# Pressure required for a given density in NiCu7 (Cmmm)

Target: density of NiCu7 (Cmmm) equal to 9.64 g/cm³, within 0.04 g/cm³. The pressure needed is found from PBE calculations in VASP 6.6.1. The available settings are limited to 0, 4, 8, 12 and 16 GPa.

The search begins at 0 GPa, which gives 8.85 g/cm³.
Because pressure raises the density, and the value obtained so far is too low, the search was moved to 8 GPa. This run gave 9.29 g/cm³.
A straight line through the last two runs reaches the target at about 14.4 GPa. The nearest available setting, 16 GPa, gives 9.66 g/cm³.
This falls within the tolerance, so no further settings were tried.